# Search over share of In replaced by Ga for a prescribed lattice parameter b in Y2Sc2In3N7 (Imm2)

Calculations with PBEsol in the unnamed code were used to find the share of In replaced by Ga that brings the lattice parameter b of Y2Sc2In3N7 (Imm2) to 4.704 Å within 0.007 Å. The computed settings are restricted to 0, 33.3, 66.7 and 100 %.

Starting at 33.3 %, the calculation gives 4.683 Å.

The value is too low. To determine the direction of change, a second run at 66.7 % was made, which gives 4.669 Å.

Moving in the opposite direction, to 0 %, gives 4.718 Å.

The target of 4.704 Å lies between the results for the neighbouring settings 0 % and 33.3 %, but neither is within the tolerance. The closest is 0 %, with 4.718 Å. Linear interpolation between the two results reaches the target at about 13 %.